There are 11 crystals of two elements. We need one with a band gap of 1.05 eV within 0.20 eV. Each candidate is run separately with HSE06 in VASP 6.6.1. Before these calculations, the structures were relaxed with r2SCAN+rVV10. Candidates and their known mean atomic mass:

| candidate | structure | mean atomic mass (u) |
|---|---|---|
| MoF6 | Im-3m | 30 |
| MnTe2 | P6_3mc | 103 |
| Se2C | Cmce | 57 |
| NiCl2 | R-3m | 43 |
| MgC2 | rutile | 16 |
| BN | P-6m2 | 12 |
| PbO | P6_3mc | 112 |
| CrF6 | R-3 | 24 |
| PbO | wurtzite | 112 |
| PbSe | P4/nmm | 143 |
| BP | Fmm2 | 21 |

Earlier results on crystals of two elements are used here. In that group, the band gap is mostly smaller where the mean atomic mass is higher. BP is calculated first and gives 0.56 eV. The result is below target. We move to a lower mean atomic mass and pick BN (12 u). Result: 5.68 eV. Too high. We choose MgC2, with a higher mean atomic mass of 16 u. It gives 3.72 eV. Search closed. Based on the results so far and the search rule, the target crystal should have a mean atomic mass between 16 u and 21 u. No untried candidate falls in that range. The closest result was that of BP, at 0.56 eV.